Which of 10 crystals of space group R3m has a maximum zone-centre phonon frequency without LO shift of 695.1 cm⁻¹, within 20.0 cm⁻¹? We calculate the maximum zone-centre phonon frequency without LO shift with PET-OMAD-S in UPET 0.3.1, one candidate at a time. Previous calculations provide the mean nearest-neighbour distance of all candidates, and the following table summarizes them.

| candidate | mean nearest-neighbour distance (Å) |
|---|---|
| Cu4TeSeS2 | 2.274 |
| Al2In3P4N | 2.309 |
| Zn3Hg2SeS4 | 2.367 |
| ZnSiN2 | 1.781 |
| Zn4CdS5 | 2.335 |
| MgRuAs2 | 2.404 |
| Si3C | 2.017 |
| Ga3B2P5 | 2.117 |
| ZnCuSe2 | 2.375 |
| LiAlPI | 2.409 |

The choice of the next candidate follows a trend seen in earlier results for crystals of space group R3m: a larger mean nearest-neighbour distance mostly comes with a lower maximum zone-centre phonon frequency without LO shift.

For MgRuAs2, our first candidate, the calculation yields 310.4 cm⁻¹. The value lies below the target. We therefore choose Ga3B2P5, with a smaller mean nearest-neighbour distance of 2.117 Å, and obtain 713.1 cm⁻¹. This crystal matches the target 695.1 cm⁻¹ and ends the search after two runs.